InP (zinc blende): setting the ionisation energy through the choice of thickness of a film with (110) faces

The question is at which thickness of a film with (110) faces the ionisation energy of InP (zinc blende) reaches 5.54 eV, within 0.01 eV. I approached it with LDA calculations in Quantum ESPRESSO. The crystal structures had been relaxed with PBEsol before these calculations. The available settings are limited to 4.2, 8.3, 12.5 and 16.6 Å, so the answer has to be taken from among these.

At 16.6 Å, the calculation gives 5.33 eV.

With the first run at the end of the available range giving a value that is too low, all remaining settings lie on one side of it. Of these, 12.5 Å is tried next and gives 5.35 eV.

The direction was correct but the step too short, so I went on to 8.3 Å, which gave 5.39 eV.

The last step went the right way but not far enough, so the next run was at 4.2 Å, further on. It gave 5.54 eV.

The result is within the tolerance, which ends the search after four runs.

For reference, the table below lists all runs described above, in the order in which they were made.

| thickness (Å) | ionisation energy (eV) |
|---|---|
| 16.6 | 5.33 |
| 12.5 | 5.35 |
| 8.3 | 5.39 |
| 4.2 | 5.54 |